For ZnSiO3 (R32), I determine with MACE-MPA-0 calculations in MACE the strain along [11-20] under uniaxial stress at which the density comes to 5.028 g/cm³ within 0.004 g/cm³. Only the settings 0, +1.5, +3 and +4.5 % could be computed, so the answer has to be chosen from among them.

My first run, at 0 %, gives 5.119 g/cm³. At this point my result was too high. It is known that stretching a crystal usually lowers its density, so the next setting I chose was +3 %, and it yielded 5.062 g/cm³.

A linear estimate from the last two points gives about +4.8 %. I therefore run at +4.5 %, the nearest available setting, and get 5.029 g/cm³. This matches the target of 5.028 g/cm³ within the tolerance, so I stopped the search after three runs.